Searching films that contain chlorine for a target electron affinity

Which of 11 films that contain chlorine has an electron affinity of 1.62 eV, within 0.10 eV? We calculate the electron affinity one candidate at a time with PBE in Quantum ESPRESSO. We already have the band gap for all candidates from earlier calculations. Here they are:

| candidate | crystal structure | film | band gap (eV) |
|---|---|---|---|
| Pb2ClOF(110) | Cmme | 10.6 Å | 2.7 |
| RbClO3(11-20) | R3m | 9.1 Å | 5.1 |
| CsGeCl3(11-20) | R3m | 11.6 Å | 2.8 |
| Sr2ClF3(11-20) | R3m | 4.2 Å | 5.1 |
| AgCl(001) | rock salt | 11.2 Å | 1.1 |
| Mg2PCl(11-20) | P3m1 | 5.9 Å | 1.1 |
| Cs6IClO2(11-20) | P-6m2 | 12.2 Å | 1.1 |
| Cu3Ag2BrCl4(11-20) | R3m | 7.9 Å | 1.2 |
| TiBrCl(100) | P4/nmm | 11.5 Å | 0.6 |
| YClO(100) | P4/nmm | 9.8 Å | 4.2 |
| CsClO3(100) | Pmn2_1 | 9.8 Å | 5.1 |

Earlier results for films that contain chlorine show that those with a larger band gap mostly have a smaller electron affinity, which helps choose where to look next.

To start, we calculate TiBrCl(100) and get 3.89 eV. Being too high, this points towards a larger band gap. The candidate YClO(100), with a band gap of 4.2 eV, gives 1.75 eV. The value lies above the target, and Sr2ClF3(11-20), whose band gap of 5.1 eV is larger, is tried next. The result is 1.66 eV. So this is the one, and no further candidates need checking.